I want the biaxial strain in the (10-10) plane at which the minimum direct gap of ZnTe (wurtzite) reaches 1.413 eV, within 0.005 eV. I calculate it with N12 in VASP 6.6.1. I have no settings other than -2.4, -1.6, -0.8 and 0 % to work with.

At 0 % the result is 1.325 eV.
Since the first run sat at an extreme setting and gave too low a value, only one direction is left to search. The next run used −1.6 %. It gave 1.391 eV.
The last two points, joined by a straight line, put the target near −2.13 %. Closest available: −2.4 %. It gives 1.415 eV.
This result is within the tolerance, so no further runs are needed.

The table lists every run so far, in the order of execution.

```
strain (%)  minimum direct gap (eV)
0                             1.325
−1.6                          1.391
−2.4                          1.415
```